**Target mean nearest-neighbour distance among crystals of three elements**

The search covers 12 crystals of three elements, with a target mean nearest-neighbour distance of 2.7340 Å and a tolerance of 0.0400 Å. The mean nearest-neighbour distance of one candidate at a time is calculated with r2SCAN in VASP.

Known values of mean atomic mass for all candidates are given below.

| candidate | structure | mean atomic mass (u) |
|---|---|---|
| Sn3Te2S | I4/mmm | 107.2 |
| NiCu2Ag | I-4m2 | 73.4 |
| Ca2Ti2O5 | P4/mmm | 28.4 |
| RbKS3 | Cmc2_1 | 44.1 |
| MnFeBi | P-62m | 106.6 |
| ZrCoBi | half-Heusler | 119.7 |
| ZnMoN2 | P-3m1 | 47.3 |
| NbBiO4 | Cmmm | 61.0 |
| KNaTe | Pnma | 63.2 |
| ZrGe5N8 | R-3m | 40.5 |
| LuVO4 | I4_1/a | 48.3 |
| W2Si3Ge | Amm2 | 87.4 |

In earlier results for crystals of three elements, the mean nearest-neighbour distance is mostly larger when the mean atomic mass is higher. This relation is used to select the next candidate.

The search starts with RbKS3, which gives 2.5440 Å. Since the value falls short of the target, a crystal with a higher mean atomic mass is chosen next. This is NbBiO4, at 61.0 u, which gives 2.0402 Å. For NbBiO4, the result departed from the target, in contrast to the expected trend. This shows that the mean atomic mass alone does not decide the result. The search continues. With the result too low, the search turns to a higher mean atomic mass. Sn3Te2S, with 107.2 u, gives 2.9938 Å. A straight line through the last two results puts the target at a mean atomic mass of about 94.6 u. Of the remaining candidates, W2Si3Ge comes nearest (87.4 u) and gives 2.6039 Å. The value lies below the target, so MnFeBi, whose mean atomic mass is higher at 106.6 u, is calculated next. It gives 2.7206 Å. The search ends here, since this crystal meets the target within the tolerance.